Finding the biaxial strain in the (0001) plane that gives a target strain normal to the plane for Zn3CdHgS5 (R3m)

Target: strain normal to the plane of Zn3CdHgS5 (R3m) equal to 0.666 % within 0.100 %, varying biaxial strain in the (0001) plane. Method Stillinger-Weber, code LAMMPS 22 Jul 2025. The setting can only take the values -1.6, -0.8, +0.8 and +1.6 %.

First run, at +1.6 %: -1.436 %. Current result: too low. A crystal that is stretched in a plane usually gets thinner across it, so the correction points one way, and +0.8 % is the next run. It gives -0.726 %. From a linear estimate the target lies at about -0.77 %, so next is -0.8 %, the closest available. It gives 0.718 %. The target was 0.666 %, and this result is within the tolerance, which ends the search.